This search looked for a crystal among 11 crystals that contain rhodium whose mean nearest-neighbour distance came to 2.75 Å within 0.02 Å, calculating each candidate in turn with PBEsol in GPAW 26.7.0. The known values of mean atomic mass for the candidates were:

```
candidate          mean atomic mass (u)
TiRh (WC type)                     75.4
Co2RhMo (P3m1)                     79.2
Zn4Cu2AuRh (Pmmm)                  86.1
TaRhIr2 (P4/mmm)                  167.1
Al2RhOs (Heusler)                  86.8
AlRh2 (I4/mmm)                     77.6
PdRh2 (Immm)                      104.1
CuRh2O4 (spinel)                   47.6
NiRhRu2 (P3m1)                     90.9
RhPSe (P2_13)                      71.0
PtRh2 (R32)                       133.6
```

For crystals that contain rhodium, earlier results showed that the mean nearest-neighbour distance was mostly larger where the mean atomic mass was higher. The search made use of this.

The first candidate, Al2RhOs, gave a mean nearest-neighbour distance of 2.59 Å.

The value lay below the target. PdRh2, with a higher mean atomic mass of 104.1 u, was calculated next and gave 2.68 Å.

The result fell short of the target, and PtRh2, whose mean atomic mass was 133.6 u, was chosen for its higher mean atomic mass. It gave 2.71 Å.

A result that low called for a higher mean atomic mass. The next candidate, TaRhIr2, with a mean atomic mass of 167.1 u, gave 2.74 Å.

This crystal was the one sought, and no further candidates were examined.